## Finding a target mean nearest-neighbour distance among crystals that contain zinc

This search looked among 16 crystals that contain zinc for one with a mean nearest-neighbour distance of 2.38 Å, within 0.03 Å. Candidates were calculated one after another using PBEsol in the unnamed code.

Known values of mean atomic mass for the candidates are listed below.

```
candidate           mean atomic mass (u)
MgZn3O4 (R3m)                         36
Zn3CdO4 (Pm)                          47
ZnCd2SnO4 (P3m1)                      59
Zn5Cd2Se7 (R3m)                       79
CdZnS2 (I-42d)                        60
MgZn3O4 (Pm)                          36
Zn6Se5S (R3)                          68
Mg2ZnCdTe4 (Pm)                       92
Zn3Cd3Se2S4 (P3m1)                    68
ZnHgTeSe (P3m1)                      118
La6MgZn (P4/mmm)                     115
ZnHgSe2 (Pna2_1)                     106
ZnCd2Te3 (Cc)                        112
CaZnO2 (P-4m2)                        34
ZrZnCu2Se4 (I-4)                      75
Zn3Au (Fm-3m)                         98
```

For crystals that contain zinc, earlier results indicated that the mean nearest-neighbour distance is mostly larger where the mean atomic mass is higher. This was used to pick candidates. The search began with Zn3Au, whose mean nearest-neighbour distance came out as 2.67 Å. The result was above the target, and the next candidate was chosen with a lower mean atomic mass. This was ZrZnCu2Se4 (75 u), which gave 2.42 Å. To bring the value down, a lower mean atomic mass was needed. Zn6Se5S, with a mean atomic mass of 68 u, came next and gave 2.39 Å. The value was within the tolerance, so this crystal was taken as the result of the search.